To answer at which biaxial strain in the (10-10) plane the density of YCuTe2 (P3m1) reaches 6.227 g/cm³ within 0.010 g/cm³, runs with PET-MAD-S 1.6+D3(BJ) in UPET are carried out. Within this work, runs are possible at -1.2, 0, +1.2 and +2.4 % and at no other settings.

First, 0 % is tried, giving 6.145 g/cm³. It is known that stretching a crystal usually lowers its density. With the present value too low, the next run therefore uses −1.2 %, which yields 6.231 g/cm³. The tolerance is satisfied at this point, which concludes the search. Interpolating between the runs gives about −1.14 % as the setting for exactly 6.227 g/cm³.